This search looks for the pressure that brings the elastic constant C11 of BAs (zinc blende) to 282.58 GPa within 3.00 GPa. All runs use PBE in VASP. The available settings are 0, 3, 6, 9 and 12 GPa, and runs at settings in between are not possible.

At 0 GPa, the first result is 266.41 GPa. Too low at the extreme setting means the remaining settings are all on one side. The next run uses 3 GPa and returns 281.40 GPa. With this result inside the tolerance, no further runs are needed.